Calculations with MACE-MPA-0, run in MACE 0.3.16, can tell us at which biaxial strain in the (0001) plane the density of CaCd2As2 (P-3m1) comes to 5.41 g/cm³, within a tolerance of 0.02 g/cm³. Only the following settings can be computed: -1.5, 0, +1.5 and +3 %.

A first calculation at 0 % yields 5.53 g/cm³.

The value so far is too high. Since stretching a crystal usually lowers its density, the next setting to try is +3 %, on the side this points to. It gives 5.32 g/cm³.

The last two points, joined by a straight line, suggest about +1.7 %. So the next run is at +1.5 %, the nearest setting, with a result of 5.42 g/cm³.

This result is within the tolerance, which brings the search to an end.